Matching a set band gap within crystals of space group C2/m

This section looks for a crystal among 8 crystals of space group C2/m whose band gap is 0.64 eV, within 0.03 eV. Candidates are calculated one after another with PBEsol+D3 in GPAW. All structures were first relaxed with r2SCAN+D3(BJ), and these relaxed structures were used here. Below, each candidate is shown with its mean atomic mass, which is available in advance.

| candidate | mean atomic mass (u) |
|---|---|
| GaInS2 | 62 |
| BiS2 | 91 |
| BiSe2 | 122 |
| GaTe | 99 |
| GeSn2Se6 | 87 |
| As2Se3 | 77 |
| BiTe2 | 155 |
| ZnPS3 | 39 |

Guided by earlier results for crystals of space group C2/m, the search assumes that a higher mean atomic mass mostly means a smaller band gap.

For BiS2, the first candidate, the result is 0.98 eV. With the result too high, BiSe2 follows, having a higher mean atomic mass of 122 u. It gives 0.64 eV. This crystal is the one that was looked for, found after two runs.